Selecting among crystals of space group Cmc2_1 by volume per atom

The question is which of 14 crystals of space group Cmc2_1 has a volume per atom of 12.3 Å³, within 0.9 Å³. The volume per atom is calculated with PBEsol in the unnamed code, one candidate at a time.

The table gives the known mean atomic mass of every candidate.

\begin{tabular}{lr}
\hline
candidate & mean atomic mass (u) \\
\hline
In3As2N & 84.7 \\
NbBiO4 & 61.0 \\
MgCd2Se2S & 73.2 \\
MgCd2Te3 & 105.3 \\
In3As2P & 87.5 \\
Ga3PN2 & 44.7 \\
Ga3SbN2 & 59.8 \\
K2SeS2 & 44.3 \\
Al2InN3 & 35.1 \\
MgCd2Se3 & 81.0 \\
Ba2CaAs2 & 92.9 \\
MgCd2S3 & 57.6 \\
LaTaO4 & 64.0 \\
NbVN2 & 43.0 \\
\hline
\end{tabular}

Within crystals of space group Cmc2_1, those with a higher mean atomic mass have mostly shown a larger volume per atom in earlier results, and the selection follows this rule. First, MgCd2S3 is calculated, giving a volume per atom of 24.0 Å³. A value that is too high calls for a lower mean atomic mass, so Al2InN3, whose mean atomic mass is 35.1 u, is calculated next, giving 12.0 Å³. This is the crystal that matches 12.3 Å³, found after two runs.